**Search among point defects in crystals that contain copper for a crystal with the wanted defect formation energy**

Runs with PBE in GPAW are made on 10 point defects in crystals that contain copper, one candidate at a time, to find one with a defect formation energy of 0.5 eV to within 0.1 eV.

From earlier work, the maximum shift of a host atom of each candidate is as follows.

| candidate | crystal structure | defect | max. shift of a host atom (Å) |
|---|---|---|---|
| AlGaCu2S4 | P-3m1 | F interstitial, cell of 33 atoms | 0.18 |
| ZnBe4Cu | F-43m | Cu-on-Zn antisite, cell of 48 atoms | 0.03 |
| MgCu2SnTe4 | I-4 | Cu vacancy (site 1 of 2), cell of 31 atoms | 0.09 |
| Li5CuCl6 | P3m1 | Li vacancy (site 3 of 5), cell of 35 atoms | 0.88 |
| Al2Cu | CdI2 type | Al vacancy, cell of 26 atoms | 0.06 |
| Cu | fcc | H interstitial, cell of 28 atoms | 0.04 |
| Cr4AlCuS8 | F-43m | S vacancy (next to 3 Cr and 1 Cu), cell of 27 atoms | 0.52 |
| Mn2CoCuSb2 | R3m | Co vacancy, cell of 23 atoms | 0.14 |
| ZrCuSiAs | P4/nmm | Si-on-Cu antisite, cell of 32 atoms | 0.14 |
| Cu3Au | Cu3Au type | Au-on-Cu antisite, cell of 32 atoms | 0.08 |

Previous results suggest that, for point defects in crystals that contain copper, the defect formation energy is mostly higher where the maximum shift of a host atom is larger. Candidates are picked with this in mind.

The calculation for the Co vacancy in Mn2CoCuSb2, the first candidate, gives 0.9 eV. As the result is above the target, the next candidate should have a smaller maximum shift of a host atom. The Al vacancy in Al2Cu, at 0.06 Å, comes out at 1.0 eV. The result for the Al vacancy in Al2Cu moved away from the target, against the rule of thumb, so maximum shift of a host atom is not all that counts. The search goes on. Since that is too high, the Cu-on-Zn antisite in ZnBe4Cu is run next for its smaller maximum shift of a host atom (0.03 Å). It gives -0.6 eV. As the result is below the target, the next candidate should have a larger maximum shift of a host atom. The H interstitial in Cu, at 0.04 Å, comes out at 0.5 eV. This is within tolerance, so the answer is the H interstitial in Cu, with 0.5 eV against a target of 0.5 eV. In all, four runs were needed.